We look for the thickness of a film with (110) faces that brings the surface energy of TaNbP2 (Pmm2) to 2.64 J/m², allowing a deviation of 0.01 J/m². The runs are PBEsol calculations carried out in SIESTA. Here the available settings are 3.5, 5.9, 8.2 and 10.5 Å, and results exist for no others.

Starting at 10.5 Å, the result is 2.66 J/m². We started at one end of the available settings, and the value there is too high. Only the settings on the opposite side can help, so the next run uses 5.9 Å and yields 2.62 J/m². The results at 5.9 Å and 10.5 Å lie on either side of the target. A run at 8.2 Å, between these settings, gives 2.64 J/m². Since this lies within the tolerance of the target value, we stop here, having made three runs in total.